### Finding the biaxial strain in the (100) plane at which In2Si2O7 (C2/m) reaches a set density

The task is to find the biaxial strain in the (100) plane at which In2Si2O7 (C2/m) has a density of 4.766 g/cm³, to within 0.020 g/cm³. I use PET-OMat-S in UPET for the runs. The workflow only runs at a fixed set of settings, so I can choose among -3, -1.5, 0, +1.5 and +3 % and no other values.

I start at 0 %, which gives 4.835 g/cm³. So far the result has been too high. Stretching a crystal usually lowers its density, which is why I chose +3 % for the next run. The result was 4.678 g/cm³. The straight line through the last two results crosses the target at about +1.3 %. At the nearest setting, +1.5 %, I get 4.754 g/cm³. The value is within the tolerance, which completes the search in three runs.